Cu2P2O7 (C2/m): the biaxial strain in the (100) plane that gives a wanted density

We searched for the biaxial strain in the (100) plane that brings the density of Cu2P2O7 (C2/m) to 3.863 g/cm³ within 0.008 g/cm³, using CHGNet 0.3.0 in the chgnet package. The possible settings are -1, -0.5, 0, +0.5 and +1 %, and no others.

The first run, at -1 %, gives 4.005 g/cm³. With the value too high and given that stretching a crystal usually lowers its density, the search continues at 0 %: 3.949 g/cm³. A straight line through the last two runs reaches the target near +1.54 %. The nearest available setting, +1 %, gives 3.846 g/cm³. The results at 0 % and +1 % enclose the target. At +0.5 %, between them, we get 3.865 g/cm³. The target, 3.863 g/cm³, is met within tolerance, and the search ends. An interpolated setting of about +0.553 % would give exactly 3.863 g/cm³.